The 16 films that contain selenium considered here are calculated one at a time with PBEsol in VASP, until one gives an ionisation energy of 5.06 eV within 0.06 eV. Values of the mean nearest-neighbour distance from earlier calculations are given for each candidate in the table below.

| candidate | crystal structure | film | mean nearest-neighbour distance (Å) |
|---|---|---|---|
| Cd4TeSeS2(010) | Cm | 4.3 Å | 2.5041 |
| Zn5SeS4(010) | Cm | 5.7 Å | 2.2813 |
| Cd3Hg3TeSe2S3(10-10) | P31m | 12.8 Å | 2.5429 |
| CdHgTeSe(11-20) | R3m | 4.5 Å | 2.6259 |
| CsInSe3(100) | P2_1/c | 8.0 Å | 2.7156 |
| MgScSe2I(100) | I-4m2 | 6.4 Å | 2.6106 |
| Bi2Sb2Te5Se(010) | Cm | 6.4 Å | 2.8576 |
| Mg4TeSe3(010) | Cm | 8.6 Å | 2.5484 |
| Cd3TeSeS(100) | Imm2 | 6.5 Å | 2.5800 |
| Mg2SeS(110) | P4/mmm | 5.3 Å | 2.5736 |
| MgSe(10-10) | wurtzite | 11.0 Å | 2.5164 |
| Zn2CdSeS2(11-20) | P3m1 | 5.9 Å | 2.3385 |
| Sn2Pb3Te3Se2(010) | Imm2 | 6.3 Å | 2.8784 |
| Cd3TeSe2(10-10) | – | 11 Å, Te at the surface | 2.6408 |
| Zn5Se2S3(11-20) | R3m | 7.7 Å | 2.3035 |
| Hg2TeSe(110) | Pmc2_1 | 11.6 Å | 2.6607 |

Earlier results for films that contain selenium show that those with a larger mean nearest-neighbour distance mostly have a lower ionisation energy. This guides the choice of candidate.

The search begins with Mg4TeSe3(010), which gives 6.11 eV. The value lies above the target, so Bi2Sb2Te5Se(010), whose mean nearest-neighbour distance of 2.8576 Å is larger, is calculated next, giving 4.61 eV. Linear estimation from the last two results points to a mean nearest-neighbour distance near 2.7648 Å. CsInSe3(100), whose mean nearest-neighbour distance is 2.7156 Å, is the closest left, and it gives 4.71 eV. The value lies below the target, so CdHgTeSe(11-20), whose mean nearest-neighbour distance of 2.6259 Å is smaller, is calculated next, giving 5.35 eV. From the last two results, a linear estimate suggests a mean nearest-neighbour distance of about 2.6665 Å. The remaining candidate nearest to this is Hg2TeSe(110) (2.6607 Å), giving 5.07 eV. The result falls within the tolerance of the target, so this is the crystal being sought.